Which of 13 crystals of space group P4/mmm has an elastic constant C11 of 249.2 GPa, within 10.0 GPa? We calculate the elastic constant C11 with PET-OMat-S in UPET, one candidate at a time.

The starting point is the volume per atom of each candidate, which earlier calculations supply as follows.

| candidate | volume per atom (Å³) |
|---|---|
| HfZn2Al | 16.5 |
| GaCuRe2 | 13.9 |
| Co2Ni5Pt | 11.5 |
| AlCo2Ir | 12.2 |
| TaCrC2 | 10.3 |
| Al3InN4 | 9.8 |
| TaNbMo6 | 16.7 |
| TaNbN2 | 10.9 |
| NbAl6W | 15.6 |
| Sr2VSbO6 | 13.1 |
| Al9CuAg2 | 16.3 |
| PtWMo2 | 15.7 |
| La3ScAl2O9 | 11.9 |

The choice of the next candidate follows a trend seen in earlier results for crystals of space group P4/mmm: a larger volume per atom mostly comes with a lower elastic constant C11.

1. We take TaCrC2 first and obtain an elastic constant C11 of 445.1 GPa.
2. Too high a value calls for a larger volume per atom. With 15.6 Å³, NbAl6W fits, and its calculation yields 184.0 GPa.
3. A linear estimate from the last two results places the target near a volume per atom of 14.3 Å³. We take GaCuRe2, the closest of those left at 13.9 Å³, and obtain 243.4 GPa.

This crystal matches the target 249.2 GPa and ends the search after three runs.